My goal was to find, among 9 crystals that contain oxygen, one whose Young's modulus comes to 173 GPa within 6 GPa. I ran MACE-MPA-0 calculations in MACE 0.3.16 for one candidate at a time. From earlier calculations, the formation energy of each candidate is already known:

```
candidate	structure	formation energy (eV/atom)
Sr4RhSbO8	C2/m	-2.317
ZrGeO4	I-4m2	-2.544
ScTaNbAlO8	P2	-3.121
SrHfO3	P4/mbm	-3.545
NaLiTi2O4	C2/m	-2.648
SiGeO4	C222_1	-2.375
LaLuCu2Te2O2	P4mm	-1.901
LaNd3Zr4O14	R-3m	-3.590
GaIn3Cu4O8	P-3m1	-1.293
```

The choice was guided by earlier results on crystals that contain oxygen: those with a higher formation energy mostly have a lower Young's modulus.

The first crystal I calculated was LaNd3Zr4O14, which gave 218 GPa. Too high. Next I took ScTaNbAlO8, whose formation energy is higher (-3.121 eV/atom), and got 187 GPa. A straight line through the last two results puts the target at a formation energy of about -2.909 eV/atom. Of the crystals left, NaLiTi2O4 comes nearest (-2.648 eV/atom), and it gave 171 GPa. So this is the crystal I was looking for, and I stopped after three runs.